**Matching a target work function within films with (100) faces**

The search covers 11 films with (100) faces for a work function of 5.2 eV, within 0.1 eV. Each candidate is run separately with LDA in GPAW 26.7.0. The table lists the mean nearest-neighbour distance of each candidate, as known from earlier calculations.

```
candidate      crystal structure                     film  mean nearest-neighbour distance (Å)
NbMoAs2(100)                Imm2                    6.7 Å                                 2.50
TiMo(100)                   Cmmm                   10.9 Å                                 2.56
HfSi(100)                   Pnma                   10.2 Å                                 2.52
NbAs2(100)                  C2/m                   12.1 Å                                 2.59
LaGa3Pd(100)               I-4m2                    8.5 Å                                 2.59
Nb2NiW3(100)                   –  10 Å, Ni at the surface                                 2.60
Nb2W3Mo2(100)               C2/m                   14.8 Å                                 2.67
Si3Ge2C(100)               I-4m2                    7.2 Å                                 2.12
Hf2Ta3(100)                 C2/m                   20.7 Å                                 2.77
PtGe(100)                   Pnma                    5.7 Å                                 2.45
MoSiGe(100)               Pmn2_1                    6.7 Å                                 2.49
```

Since a larger mean nearest-neighbour distance has mostly meant a smaller work function for films with (100) faces in earlier results, the next candidate is picked by its mean nearest-neighbour distance.

Nb2NiW3(100) comes first. Its work function is 4.2 eV.

The result is too low. Next comes PtGe(100), whose mean nearest-neighbour distance is smaller (2.45 Å). It gives 5.2 eV.

This is the crystal that was wanted, and the search ends.